The search looks among 14 films that contain magnesium for one with a minimum direct gap of 2.436 eV, to within 0.100 eV. Candidates are calculated one after the other with PBEsol in GPAW 26.7.0.

For each candidate, the mean nearest-neighbour distance is already known from earlier calculations:

| candidate | crystal structure | film | mean nearest-neighbour distance (Å) |
|---|---|---|---|
| MgTe(10-10) | wurtzite | 4.0 Å | 2.72 |
| MgSnN2(11-20) | R3m | 6.8 Å | 2.00 |
| MgCdTe2(11-20) | R3m | 4.6 Å | 2.72 |
| MgCdSe2(11-20) | R-3m | 7.9 Å | 2.60 |
| BaMgC2O6(11-20) | R-3m | 5.0 Å | 1.49 |
| MgZn3S4(11-20) | P3m1 | 3.8 Å | 2.26 |
| Mg2Ge(111) | antifluorite | 14.7 Å | 2.73 |
| MgHg2SeS2(100) | I-4m2 | 8.4 Å | 2.48 |
| KMg3Tl2Bi3(100) | – | 7 Å, Tl at the surface | 3.02 |
| MgCd2S3(100) | Pmn2_1 | 4.1 Å | 2.41 |
| MgZnSe2(11-20) | P3m1 | 4.1 Å | 2.40 |
| MgF2(001) | rutile | 10.7 Å | 1.94 |
| MgGeAs2(110) | I-42d | 6.3 Å | 2.45 |
| MgS2(11-20) | R-3m | 3.9 Å | 2.21 |

The choice is guided by a trend seen in earlier results for films that contain magnesium: those with a larger mean nearest-neighbour distance mostly show a smaller minimum direct gap.

For the first candidate, MgZnSe2(11-20), the result is 2.912 eV. Since the value is too high, the search turns to a larger mean nearest-neighbour distance, choosing MgHg2SeS2(100) (2.48 Å). It gives 1.073 eV. Too low, so MgCd2S3(100) is tried next, with a smaller mean nearest-neighbour distance of 2.41 Å. Its result is 2.492 eV. This is the crystal the search was looking for, found after three runs.